For AlB3N4 (Imm2), the pressure was sought at which the volume per atom equalled 9.60 Å³ to within 0.05 Å³. The volume per atom was calculated with rev-vdW-DF2 using VASP. The calculations were restricted to 0, 1.5, 3 and 4.5 GPa, and no other settings were available.

The initial setting was 0 GPa, for which 10.34 Å³ was obtained. The current value was too high, and because pressure lowers the volume per atom, the search turned to the side this implied. At 1.5 GPa the result was 9.91 Å³. A straight line through the last two results reached the target at about 2.6 GPa. The nearest available setting was 3 GPa, which gave 9.60 Å³. As this was within the tolerance, the search stopped at that point.